Determination of the biaxial strain in the (10-10) plane required for a target density in Na2Pt (P6_3/mmc)

Calculations at the MACE-MPA-0 level with MACE were used to find the biaxial strain in the (10-10) plane for which the density of Na2Pt (P6_3/mmc) equals 6.11 g/cm³ to within 0.01 g/cm³. The search is limited to the values 0, +0.5, +1 and +1.5 %, at which calculations can be performed.

The first calculation, performed at 0 %, yielded 6.21 g/cm³.

The value obtained so far was too high. Since stretching a crystal usually lowers its density, the search moved to +1 %, which gave 6.15 g/cm³.

A straight line through the last two runs reaches the target at about +1.67 %. The nearest available setting, +1.5 %, gave 6.11 g/cm³.

The deviation from the target of 6.11 g/cm³ is smaller than the tolerance, and the search was stopped at this point.